# A crystal with a chosen density of states near the Fermi level from among films that contain titanium

Using the unnamed code with r2SCAN, we calculate the density of states near the Fermi level of 15 films that contain titanium, one at a time, until one reaches 0.282 states/eV per atom within 0.020 states/eV per atom. We start from the mean nearest-neighbour distance of the candidates, as found in earlier calculations.

| candidate | crystal structure | film | mean nearest-neighbour distance (Å) |
|---|---|---|---|
| Zr2TiN3(10-10) | – | 8 Å, Ti at the surface | 2.20 |
| Ti6CN5(001) | Cmmm | 19.2 Å | 2.09 |
| Ti8Co2O5(10-11) | – | 11 Å, Co at the surface | 2.05 |
| TiNbO4(010) | Cmmm | 10.2 Å | 1.93 |
| TiB2(10-11) | P6/mmm | 10.1 Å | 1.92 |
| ZrTiSi4(010) | Amm2 | 7.2 Å | 2.48 |
| TiWPC(11-20) | R3m | 6.3 Å | 2.17 |
| Hf3TiC2N2(110) | P4mm | 11.4 Å | 2.16 |
| TiVC2(110) | P4/mmm | 6.3 Å | 2.06 |
| Ti3Mo3C2N4(10-10) | – | 7 Å, C at the surface | 2.08 |
| TiPtSi2(010) | Pmc2_1 | 14.0 Å | 2.40 |
| Ti2O(10-11) | CdI2 type | 11.4 Å | 2.09 |
| Ti3CN2(10-10) | P-3m1 | 10.5 Å | 2.01 |
| Ti2Co3Pt15(111) | – | 11 Å, Ti at the surface | 2.68 |
| TiNbSi4(010) | Amm2 | 3.5 Å | 2.43 |

For films that contain titanium, earlier results suggest that the density of states near the Fermi level is mostly higher where the mean nearest-neighbour distance is larger, and the search follows this trend.

1. Ti2O(10-11) comes first, and its density of states near the Fermi level is 0.530 states/eV per atom.
2. The value is above the target. The next candidate should have a smaller mean nearest-neighbour distance. TiB2(10-11) has 1.92 Å, and it gives 0.290 states/eV per atom.

That matches the target of 0.282 states/eV per atom, so this is the crystal sought.